Here we search for a refractive index of 2.1, within 0.1, among 10 crystals of two elements. Candidates are calculated one at a time with r2SCAN in the unnamed code. The structures used here come from an earlier relaxation with PBEsol.

The table below lists the minimum direct gap for each candidate, taken from earlier calculations.

```
candidate          minimum direct gap (eV)
CaF2 (fluorite)                        8.4
GaN (wurtzite)                         2.3
SiC (zinc blende)                      5.1
La2O3 (P-3m1)                          4.3
CaF2 (P4/mmm)                          6.4
CaF2 (Pmc2_1)                          7.5
Ge3N4 (I-43d)                          2.4
SrTe (rock salt)                       2.8
CaF2 (rutile)                          7.6
Al2O3 (R-3)                            6.8
```

Earlier results tell us something useful here: among crystals of two elements, the refractive index is mostly lower when the minimum direct gap is larger. The choice of candidates follows this trend.

We start with Ge3N4. Its refractive index is 2.3.

Since we are above the target, we move to a larger minimum direct gap and try SrTe, with a minimum direct gap of 2.8 eV. This gives 2.3.

That is too high, so the next candidate should have a larger minimum direct gap: La2O3, with 4.3 eV. It gives 2.1.

This lies within the tolerance of the target, so we have found our crystal.